**Searching among crystals that contain bromine for a target band gap**

Out of 10 crystals that contain bromine, I looked for one with a band gap of 4.1 eV, within 0.2 eV. Each candidate was calculated in turn using PBEsol in GPAW. The following table shows the formation energy of each candidate, which was obtained in earlier calculations.

| candidate | formation energy (eV/atom) |
|---|---|
| Cs2AuBr4 (I4/mmm) | −1.25 |
| Tl2BrF (P4/mmm) | −1.07 |
| Na5Br2Cl3 (C2/m) | −1.78 |
| Cs2LiGaBr6 (P4/mmm) | −1.46 |
| KPbBr3 (Amm2) | −1.35 |
| CsAg2BrCl2 (Cmcm) | −0.96 |
| TlPbI2Br (Pmmm) | −0.73 |
| Cs3MnBr5 (I4/mcm) | −1.60 |
| K2TaBr6 (Fm-3m) | −1.41 |
| RbFeBr4 (P4/mmm) | −0.94 |

The choice of candidates was guided by earlier results for crystals that contain bromine, in which a higher formation energy is mostly accompanied by a smaller band gap. The search started with Tl2BrF, giving a band gap of 1.2 eV. The value is below the target, so the next candidate has a lower formation energy. This is Na5Br2Cl3 (C2/m) (−1.78 eV/atom), which gives 4.5 eV. Based on a straight line through the last two results, the formation energy needed is about −1.69 eV/atom. The closest remaining candidate is Cs3MnBr5 (−1.60 eV/atom), giving 2.6 eV. The closest result obtained was 4.5 eV, for Na5Br2Cl3 (C2/m). According to the trend in the results and the guiding rule, a formation energy between −1.78 eV/atom and −1.60 eV/atom would be needed, but no candidate left to try had a value in that range, and so the search was brought to an end at this point.